**Finding a crystal with a set longitudinal speed of sound among crystals that contain selenium**

Which of 13 crystals that contain selenium has a longitudinal speed of sound of 4.582 km/s, within 0.080 km/s? To answer this, the longitudinal speed of sound was calculated one candidate at a time using PBEsol in the unnamed plane-wave code. The mean atomic mass of every candidate is already known and is listed in the table below.

| candidate | structure | mean atomic mass (u) |
|---|---|---|
| Sc3AgAs2Se2 | P-4m2 | 68.82 |
| Mg6Se5S | P-62m | 47.73 |
| Zn2Cd2TeSe2S | P3m1 | 84.15 |
| CuSe | zinc blende | 71.26 |
| Ba2CdSe2F2 | P-4m2 | 83.29 |
| TeSeO6 | R-3 | 37.82 |
| Zn3HgSeS3 | R3m | 71.49 |
| LiTa2AgSe6 | R3 | 95.05 |
| AlTlCu2SeS3 | P1 | 66.70 |
| LiIn2BiSe2 | I-4m2 | 100.58 |
| ZnCdHgSe3 | Imm2 | 102.55 |
| Zn6TeSeS4 | P3m1 | 60.59 |
| Zn2CdHgSe4 | R3m | 94.96 |

The choice of candidates was guided by earlier results for crystals that contain selenium, which show that those with a higher mean atomic mass mostly have a lower longitudinal speed of sound. Starting with Zn2Cd2TeSe2S, the longitudinal speed of sound comes out as 3.829 km/s. This is too low, so the next candidate should have a lower mean atomic mass: Sc3AgAs2Se2, with a mean atomic mass of 68.82 u, which gives 3.915 km/s. Since the result is too low, I chose a crystal with a lower mean atomic mass next, namely Zn6TeSeS4 (60.59 u), and it gives 4.809 km/s. According to a straight line through the last two results, a mean atomic mass of about 62.68 u should meet the target. The closest of the remaining crystals is AlTlCu2SeS3, with 66.70 u, which gives 4.490 km/s. After four runs, the search ends without a match. Judging from the results so far and the rule that guided the search, the crystal we are looking for should have a mean atomic mass between 60.59 u and 66.70 u, yet none of the candidates still untried falls in that range. The closest result came from AlTlCu2SeS3, with 4.490 km/s.